We want to find, among 11 crystals of space group R-3m, one whose band gap is 2.2 eV to within 0.1 eV. Each candidate is calculated in turn with HSEsol in VASP 6.6.1. The geometries were taken from an earlier relaxation with PBE.

Below, each candidate is shown with its mean atomic mass, known beforehand.

```
candidate   mean atomic mass (u)
KBiS2                         78
HgSnSe2                      119
NaScF4                        24
Li2MgMn3O8                    24
Pb2TeSe                      155
TiSn3S8                       55
Sb3As                        110
Sc4GaN5                       32
As                            75
AlAgO2                        42
CuRhO2                        50
```

For crystals of space group R-3m, earlier results suggest that the mean atomic mass and the band gap mostly move in opposite directions, so those with a higher mean atomic mass tend to have a smaller band gap. This guides the choice.

The search begins with KBiS2, at 2.0 eV. Below target. The next choice is TiSn3S8, with a lower mean atomic mass of 55 u. Its result is 1.3 eV. Contrary to the rule of thumb, TiSn3S8 takes us further from the target, which shows that the mean atomic mass alone does not decide the outcome. We carry on from here. Because the result is too low, we choose AlAgO2 next, whose mean atomic mass of 42 u is lower. Its value is 2.7 eV. A linear estimate based on the last two results points to a mean atomic mass of about 47 u. Among the candidates still open, CuRhO2 (50 u) is nearest, giving 2.2 eV. That matches the target of 2.2 eV closely enough, and this crystal is the one the search was after.